### The mean nearest-neighbour distance of BaS (rock salt) as a function of pressure

We ask at which pressure the mean nearest-neighbour distance of BaS (rock salt) reaches 3.1996 Å, within 0.0020 Å, and answer with r2SCAN calculations in VASP 6.6.1. Runs are available at 0, 0.5, 1 and 1.5 GPa and at no other setting.

We start at 0 GPa and obtain 3.2108 Å.
It is known that pressure usually brings the atoms closer together. As the present result is too high, the search continues with 1 GPa and finds 3.1882 Å.
A straight line through the last two runs reaches the target at about 0.50 GPa. The nearest available setting, 0.5 GPa, gives 3.1993 Å.
That meets the target of 3.1996 Å within the tolerance, and the search stops after three runs.